# Locating a crystal with a given transverse speed of sound among crystals of space group Imma

Among 12 crystals of space group Imma, the one with a transverse speed of sound of 2.554 km/s, within 0.070 km/s, is sought. The transverse speed of sound is calculated for one candidate at a time, with MACE-MPA-0 in MACE. The mean atomic mass of each candidate is available beforehand. It is shown here.

| candidate | mean atomic mass (u) |
|---|---|
| AlNiCu | 49.74 |
| ZnAlInO4 | 38.74 |
| MgZnSiO4 | 25.97 |
| MnFeNi5Pt | 74.92 |
| MoSnSe4 | 88.42 |
| MnFe2Co | 56.39 |
| SnSO | 55.59 |
| InCuSnO4 | 51.58 |
| TaNbAl4 | 63.63 |
| ZrTaAl4 | 63.35 |
| FePdB2 | 45.97 |
| LiTaTeO6 | 45.72 |

Earlier results are available for crystals of space group Imma. They show that those with a higher mean atomic mass mostly have a lower transverse speed of sound, and the candidates are chosen accordingly.

First, InCuSnO4 is calculated. The result is 2.047 km/s. Too low a value is found. Next comes ZnAlInO4, whose mean atomic mass is lower, at 38.74 u. The result is 3.635 km/s. The target is placed at a mean atomic mass of about 47.48 u by a straight line. The nearest candidate left is FePdB2, with 45.97 u. It gives 2.561 km/s. With this crystal, the search is complete after three runs.